The question here is at which thickness of a film with (110) faces the electron affinity of RbBr (rock salt) reaches 1.132 eV, within 0.003 eV. We answer it with PBE0@PBE calculations in GPAW. Before these calculations, all structures were relaxed with r2SCAN. Only the settings 7.4, 9.9, 12.4 and 14.9 Å were available for the runs.

We begin at 14.9 Å, which yields 1.115 eV. The starting setting was at one end of the range, and the value it produced is too low. This leaves only settings on one side to try. We therefore continue with 9.9 Å, which yields 1.131 eV. The result is close enough to the target of 1.132 eV, and the search stops after two runs.